## Which of the films with (101) faces has the wanted ionisation energy

Which of these 12 films with (101) faces reaches an ionisation energy of 4.7 eV, to within 0.1 eV? Candidates were calculated one by one, PBEsol in Quantum ESPRESSO.

The band gap of each candidate is known from earlier calculations:

| candidate | crystal structure | film | band gap (eV) |
|---|---|---|---|
| SrCu2S2(101) | I4/mmm | 10.7 Å | 0.68 |
| Sr3Al2O6(101) | I4/mmm | 7.4 Å | 2.44 |
| Hf2N2O(101) | I4/mmm | 3.7 Å | 2.94 |
| Li3Mg4CuN4(101) | – | 12 Å, Cu at the surface | 1.17 |
| Sc2BiSeBrO3(101) | – | 7 Å, Se at the surface | 2.58 |
| InTe(101) | I4/mcm | 5.4 Å | 0.51 |
| ScAlN2(101) | I4_1/amd | 7.7 Å | 1.35 |
| Bi2TeO2(101) | I4/mmm | 11.4 Å | 0.58 |
| LiMgN(101) | P4_2/mmc | 11.5 Å | 1.26 |
| Li4WO4(101) | I4/m | 5.8 Å | 1.36 |
| CaWO4(101) | I4_1/a | 9.5 Å | 4.24 |
| ZrSiO4(101) | I4_1/a | 12.9 Å | 3.63 |

For films with (101) faces, previous results show a trend: larger band gap, mostly higher ionisation energy. The choice of candidates follows it.

Starting with Sc2BiSeBrO3(101), the ionisation energy comes out as 6.3 eV.

Too high, so next a crystal with a smaller band gap: SrCu2S2(101) (0.68 eV), which gives 4.5 eV.

A straight line through the last two results puts the target at a band gap of about 0.89 eV. The closest remaining candidate is Li3Mg4CuN4(101) (1.17 eV), which gives 3.5 eV.

Li3Mg4CuN4(101) breaks the expected trend, which shows that band gap does not account for everything. Since the value is too low, a larger band gap is needed. Sr3Al2O6(101), with 2.44 eV, gives 4.7 eV.

That is close enough to 4.7 eV to be within the tolerance, so this crystal is the one sought.